## Exercise: screening crystals of space group I4/mmm for a target formation energy

We are given 9 crystals of space group I4/mmm. We look for one whose formation energy equals -0.41 eV/atom to within 0.09 eV/atom. Each candidate is calculated separately with PBEsol in ABINIT 10.8.3.

For all candidates, the mean atomic mass is known in advance. The values are as follows.

| candidate | mean atomic mass (u) |
|---|---|
| Sc2InN3 | 41 |
| Sc2AlN3 | 26 |
| Sr2SnO4 | 51 |
| ScNbSi4 | 42 |
| Sr5CaBi2N2 | 92 |
| Sc2GaN3 | 34 |
| Nb2O5 | 38 |
| Sn5Te3S2 | 104 |
| Ag2Te | 114 |

Earlier results give us a guide for crystals of space group I4/mmm. The mean atomic mass and the formation energy mostly rise together in them. So a higher mean atomic mass points to a higher formation energy.

Step 1: calculate Sr2SnO4. The result is -2.45 eV/atom. The result falls short of the target. The next candidate should have a higher mean atomic mass. We take Ag2Te, whose mean atomic mass is 114 u, and obtain 0.05 eV/atom. The linear estimate gives a mean atomic mass of 102 u. The best match left is Sn5Te3S2, at 104 u. The calculation gives -0.31 eV/atom. We draw a straight line through the last two results. It reaches the target near a mean atomic mass of 101 u. The closest candidate left is Sr5CaBi2N2 (92 u), which gives -0.99 eV/atom. Consider the range that the search rule and the earlier results allow. The wanted mean atomic mass lies between 92 u and 104 u. We check the untried candidates against this range. None of them falls inside it. The best result remains -0.31 eV/atom, obtained for Sn5Te3S2.